Which of 14 crystals that contain silicon has a band gap of 0.881 eV, within 0.100 eV? Calculations in VASP with HSE06 answer this, one candidate after another. The crystal structures had been relaxed beforehand with a different method, PBEsol.

The table below lists the mean atomic mass of each candidate. These values are already known.

| candidate | mean atomic mass (u) |
|---|---|
| Si5Ge (C2/m) | 35.51 |
| TiSiSe (P4/nmm) | 51.64 |
| HfSi2C3 (P6_3mc) | 45.12 |
| Si2Ge3Sn (C222) | 65.46 |
| Si2Sn (Cm) | 58.29 |
| Si2Ge (I-4m2) | 42.93 |
| Au2HgSiTeSe3 (Cm) | 123.39 |
| LiInSi (half-Heusler) | 49.95 |
| Ti2SiPb3O9 (P4/mmm) | 59.29 |
| Si5GeP8 (Cc) | 32.92 |
| SiSnC (P3m1) | 52.94 |
| Y2Si3N4O3 (P-42_1m) | 30.51 |
| SiGe2PbN4O2 (P1) | 46.86 |
| ZnSiN2 (Pna2_1) | 30.37 |

We use a rule from earlier results for crystals that contain silicon. In these crystals, the band gap mostly falls as the mean atomic mass rises. So a higher mean atomic mass points to a smaller band gap.

1. We start with Si2Ge. The calculation gives 1.128 eV.
2. The result is too high. The search moves to a higher mean atomic mass. The next candidate is SiGe2PbN4O2, at 46.86 u. It yields 2.911 eV.
3. SiGe2PbN4O2 did not bring the value closer to the target. The rule of thumb fails in this case. So the mean atomic mass does not settle everything. We go on with the search. Since the result is too high, the next candidate has a higher mean atomic mass. It is Si2Ge3Sn, whose mean atomic mass is 65.46 u. The calculation gives 0.868 eV.

The result lies within the tolerance. So this is the crystal sought.